**Finding the biaxial strain in the (0001) plane that gives Cd2SeS (P3m1) the wanted volume per atom**

At which biaxial strain in the (0001) plane does the volume per atom of Cd2SeS (P3m1) reach 26.78 Å³, within 0.03 Å³? We answer this with PBE+D4 calculations in CP2K. Only -1, -0.5, 0, +0.5 and +1 % are available as settings for the runs.

At 0 %, the first calculation yields 27.08 Å³. With the value too high, we turn to -0.5 %, because stretching a crystal usually gives it more volume. This run gives 26.93 Å³. From the last two runs, a linear estimate gives about -1.00 %. The nearest setting we can use is -1 %, and it gives 26.79 Å³. This lies within the tolerance, so the search stops here after three runs.